Aim: to find the share of S replaced by Se at which the volume per atom of PbS2 (Fd-3m) reaches 27.551 Å³, within 0.200 Å³. Method: HSE06 calculations in the unnamed plane-wave code. Only the settings 0, 37.5, 62.5, 75 and 100 % are available for the calculations.

Run 1, at 75 %, gives 28.837 Å³. The value exceeds the target, and one run does not show which way to go, so 62.5 % is tried next. It gives 28.395 Å³. The last two runs, joined by a straight line, place the target at about 39 %. At 37.5 %, the nearest setting available, the result is 27.520 Å³. This meets the target of 27.551 Å³ within the tolerance, and the search stops here.

Each of the runs described is set out in the table that follows, in the order performed.

| share replaced (%) | volume per atom (Å³) |
|---|---|
| 75 | 28.837 |
| 62.5 | 28.395 |
| 37.5 | 27.520 |